To find the pressure that brings the lattice parameter a of WO3 (Pbcn) to 7.241 Å, within a tolerance of 0.030 Å, a sequence of PBEsol calculations was run with the unnamed plane-wave code. Only the settings 0, 4, 8 and 12 GPa are accessible to the calculations, which restricts the comparison to these points.

The first run, at 0 GPa, gives 7.569 Å. The result so far was too high, and since pressure usually shortens the lattice parameters, the next run used 8 GPa, which gave 7.136 Å.

The values at 0 GPa and 8 GPa fall on either side of the target, which leads to a calculation at 4 GPa between them, with the result 7.254 Å. As this result falls within the tolerance around the target of 7.241 Å, the search stopped at this point.